Which of these 12 crystals of space group Pmn2_1 has a band gap of 2.132 eV, within 0.090 eV? To find out, we calculate the band gap candidate by candidate, with WC in GPAW. The crystal structures were not relaxed with the same method. That step had already been done with r2SCAN.

The table below lists the mean atomic mass of each candidate, which is already known.

```
candidate     mean atomic mass (u)
Mg2GaAgS4                    44.31
Mg2GaAgSe2S2                 56.03
CoIrSi2                      76.83
PdIrSi2                      88.70
K3AuSi3Ge                    58.89
Al2SbAs                      62.66
GaHO2                        25.68
In2SbAs                     106.58
HgSO4                        49.44
B2AsN                        27.64
Ga2SbAs                      84.03
AlInAsP                      61.92
```

Among crystals of space group Pmn2_1, a higher mean atomic mass has mostly gone together with a smaller band gap in earlier results. This helps us decide which candidate to try next. We start the search with In2SbAs and obtain 0.000 eV. We are below the target, and a crystal with a lower mean atomic mass comes next: K3AuSi3Ge, at 58.89 u. Its result is 0.830 eV. That lies below the target, so we look for a lower mean atomic mass. The choice is GaHO2, whose mean atomic mass is 25.68 u, and the result is 3.309 eV. A linear estimate gives a mean atomic mass of about 41.45 u. Among the remaining candidates, Mg2GaAgS4 comes closest at 44.31 u. It gives 2.152 eV. That matches the target of 2.132 eV, so this is the crystal we wanted, and the search is complete after four runs.